I look among 11 crystals that contain copper for one with a bulk modulus of 136 GPa, within 4 GPa. Each candidate is calculated separately with PET-OMAD-S in UPET 0.3.1.

For each candidate, the volume per atom is known from earlier work, and I collect the values in the following table.

<table>
<tr><th>candidate</th><th>structure</th><th>volume per atom (Å³)</th></tr>
<tr><td>TiNbCu4</td><td>Amm2</td><td>13.2</td></tr>
<tr><td>Al6CuRu2</td><td>C2/m</td><td>13.8</td></tr>
<tr><td>In2CuAsS2</td><td>I-4m2</td><td>23.1</td></tr>
<tr><td>InCuO2</td><td>P6_3/mmc</td><td>13.7</td></tr>
<tr><td>GaCuSiSe4</td><td>I-4</td><td>22.6</td></tr>
<tr><td>GaCuSe2</td><td>I-42d</td><td>21.5</td></tr>
<tr><td>In2CuSn2</td><td>I4/mmm</td><td>22.7</td></tr>
<tr><td>ZnCu3S4</td><td>P-43m</td><td>17.4</td></tr>
<tr><td>YIn2Cu3O6</td><td>C2/m</td><td>14.1</td></tr>
<tr><td>GaCu2BTe4</td><td>I-4</td><td>24.1</td></tr>
<tr><td>CuIr3</td><td>Cu3Au type</td><td>13.6</td></tr>
</table>

For crystals that contain copper, a larger volume per atom has mostly gone with a lower bulk modulus in earlier results, and this guides my choice.

1. I begin the search with TiNbCu4 and obtain 153 GPa.
2. I need a lower value, so I go to a crystal with a larger volume per atom. For YIn2Cu3O6, with 14.1 Å³, I get 128 GPa.
3. I draw a straight line through the last two points and read off a volume per atom of about 13.8 Å³. Among those left, Al6CuRu2 (13.8 Å³) is nearest, and I get 135 GPa.

This is the crystal I was after, which ends the search.